### Reaching a set Fermi velocity in Hf2CN (R-3m) by adjusting the biaxial strain in the (0001) plane

This section searches for the biaxial strain in the (0001) plane at which Hf2CN (R-3m) has a Fermi velocity of 9.03 ×10⁵ m/s, within 0.01 ×10⁵ m/s. The runs use PBEsol in Quantum ESPRESSO 7.5. No values are stored for settings other than -3, -2, -1 and 0 %.

The search opens with a run at 0 %, which gives 9.13 ×10⁵ m/s.

A first run at the edge of the range gave a value that was too high. Because settings remain on one side only, -1 % is tried next. It gives 9.12 ×10⁵ m/s.

Since the direction was right but the step too small, -3 % comes next, with 8.96 ×10⁵ m/s.

The last two runs, joined by a straight line, point to about -2.1 %. The nearest setting available is -2 %, and it gives 9.03 ×10⁵ m/s.

Since this lies within the tolerance of the target, no further runs are needed.